### Biaxial strain in the (0001) plane as a control parameter for the band gap of InGaZnO4 (R3m)

This section describes a search for the biaxial strain in the (0001) plane that brings the band gap of InGaZnO4 (R3m) to 2.777 eV, with a tolerance of 0.005 eV. All runs use HSE06 in the unnamed code. Prior to these calculations, all structures were relaxed with PBE. The available settings are limited to 0, +0.8, +1.6 and +2.4 %, and no runs are possible at other values.

A first calculation at +2.4 % yields 2.668 eV.

Because the first run was placed at the end of the available range and its value was too low, the search is restricted to the settings on one side. The next run uses +1.6 %, and 2.760 eV is obtained.

The last step went in the right direction but not far enough, so the next run is made further on, at +0.8 %. It gives 2.775 eV.

The target is thereby met within the tolerance, so no further runs are made.